### Search over share of Mg replaced by Zn for a prescribed density of MgSe (rock salt)

To identify the share of Mg replaced by Zn giving a density of 5.1 g/cm³ (tolerance 0.1 g/cm³) for MgSe (rock salt), we performed optB88-vdW calculations in CP2K 2026.2 at several settings. Runs are available at 0, 25, 50, 75 and 100 % and at no other settings.

We began at 25 %, which yields 4.5 g/cm³. Since the first value is below the target and its dependence on the setting is not yet known, a second run at 75 % was made. The result is 5.5 g/cm³. A straight line through the last two runs reaches the target at about 55 %. The nearest available setting is 50 %, which gives 5.0 g/cm³. This meets the target within the tolerance, and the search is therefore complete.